We search 10 single layers for one with an effective electron mass of 0.38 mₑ, within 0.02 mₑ. One candidate at a time is calculated with PBEsol in VASP. The table below lists the minimum direct gap for each candidate. These values come from earlier calculations.

<table>
<tr><th>candidate</th><th>minimum direct gap (eV)</th></tr>
<tr><td>WO2</td><td>1.9</td></tr>
<tr><td>AlGaTl2Te2Se2</td><td>0.8</td></tr>
<tr><td>Al2PBr</td><td>1.6</td></tr>
<tr><td>Na2O</td><td>1.0</td></tr>
<tr><td>BiSb3S6</td><td>1.0</td></tr>
<tr><td>Ga4TeSe2S</td><td>1.4</td></tr>
<tr><td>SiPH6F</td><td>5.2</td></tr>
<tr><td>LiBiBr4</td><td>2.7</td></tr>
<tr><td>ScAlO3</td><td>2.2</td></tr>
<tr><td>PbBr2</td><td>3.1</td></tr>
</table>

Among single layers, a larger minimum direct gap mostly goes with a larger effective electron mass, as earlier results show. We use this to choose among the candidates.

The first candidate is SiPH6F. Its effective electron mass comes out as 0.48 mₑ. Too high. Following the rule of thumb, we pick LiBiBr4, with a smaller minimum direct gap of 2.7 eV. The result is 0.37 mₑ. This crystal meets the target of 0.38 mₑ within the tolerance. The search ends here, after two runs.